Which biaxial strain in the (001) plane gives Ti2CuS4 (spinel) the desired in-plane stress

The goal is an in-plane stress of −2.66 GPa for Ti2CuS4 (spinel), within 0.30 GPa. We vary the biaxial strain in the (001) plane and calculate with PBE in VASP. Calculations are available only at -2, -1, +1 and +2 %.

The search begins at +1 %, with a result of 1.26 GPa. The value so far is too high. Since more stretching needs more tensile stress, the next run uses −2 %. It gives −2.78 GPa. The tolerance is met, and the search ends here. An interpolation between the runs places exactly −2.66 GPa at about −1.91 %.